### Search for a target elastic constant C12 among crystals of the CsCl type that contain nickel

We search 9 crystals of the CsCl type that contain nickel for an elastic constant C12 of 140.6 GPa, within 2.0 GPa, calculating one candidate at a time with PBE in VASP 6.6.1.

The mean nearest-neighbour distance of each candidate, known from earlier calculations, is listed below.

<table>
<tr><th>candidate</th><th>mean nearest-neighbour distance (Å)</th></tr>
<tr><td>InNi</td><td>2.7319</td></tr>
<tr><td>AlNi</td><td>2.5057</td></tr>
<tr><td>NiGe</td><td>2.5782</td></tr>
<tr><td>GaNi</td><td>2.5271</td></tr>
<tr><td>NiB</td><td>2.1795</td></tr>
<tr><td>MnNi</td><td>2.5293</td></tr>
<tr><td>NiSn</td><td>2.7804</td></tr>
<tr><td>BeNi</td><td>2.2617</td></tr>
<tr><td>ZnNi</td><td>2.5065</td></tr>
</table>

The choice is guided by earlier results for crystals of the CsCl type that contain nickel, in which a larger mean nearest-neighbour distance mostly coincides with a lower elastic constant C12.

The first candidate is NiB, with an elastic constant C12 of 246.3 GPa.

This is too high, so a crystal with a larger mean nearest-neighbour distance is next: NiGe, with a mean nearest-neighbour distance of 2.5782 Å. It gives 122.1 GPa.

A linear estimate from the last two results places the target near a mean nearest-neighbour distance of 2.5188 Å. The closest remaining candidate is GaNi, at 2.5271 Å, with 141.7 GPa.

This crystal satisfies the tolerance and is the one looked for, and the search concludes after three runs.